**Strain along [11-20] under uniaxial stress and the volume per atom of CdPbSe2 (P6_3mc)**

The aim was to find the strain along [11-20] under uniaxial stress at which the volume per atom of CdPbSe2 (P6_3mc) reached 29.38 Å³, within 0.03 Å³. Each run was a PBEsol calculation in VASP 6.6.1. Runs were possible only at -4.5, -3, -1.5 and 0 %.

The first run, at 0 %, gave 29.46 Å³. The value so far was too high. Since stretching a crystal usually gives it more volume, the next run used −3 %, which gave 29.15 Å³.

The runs at −3 % and 0 % bracketed the target. A run at −1.5 %, between the two, gave 29.32 Å³. The search ended without a match. Settings −1.5 % and 0 % are neighbours, and their results bracketed 29.38 Å³, yet both fell outside the tolerance. −1.5 % came closest at 29.32 Å³, and linear interpolation placed the target near −0.9 %.

The runs described above are collected in the table below, in the order in which they were performed.

| strain (%) | volume per atom (Å³) |
|---|---|
| 0 | 29.46 |
| −3 | 29.15 |
| −1.5 | 29.32 |